**Identification among crystals of space group Cm of a crystal with a given band gap**

Which of 10 crystals of space group Cm has a band gap of 3.214 eV, to within 0.100 eV? Candidates are calculated one after another with PBE+D4 in CP2K. Relaxation of the crystal structures had been carried out beforehand with PBE.

The values of the mean atomic mass, known beforehand for all candidates, are given in the table below.

| candidate | mean atomic mass (u) |
|---|---|
| Al2Ga5InN8 | 39.3 |
| Ga3InO6 | 42.0 |
| Al2GaN3 | 27.6 |
| Al4InAs2P3 | 46.6 |
| Al2Ga5InP8 | 47.8 |
| Cs2Na2Sb2O5 | 57.8 |
| Al2In6AsN7 | 57.2 |
| Al2Ga5InAs8 | 69.8 |
| ZnCdHg2S4 | 88.4 |
| Al4Ga4As3P5 | 47.9 |

Among crystals of space group Cm, earlier results indicate that a higher mean atomic mass mostly goes with a smaller band gap. The choice of candidates follows this trend.

Al2Ga5InAs8 is taken as the starting candidate, and its band gap is found to be 0.157 eV. Too low. The search turns to Al2GaN3, whose mean atomic mass of 27.6 u is lower, and finds 3.233 eV. The result is within the tolerance, and the search ends with this crystal.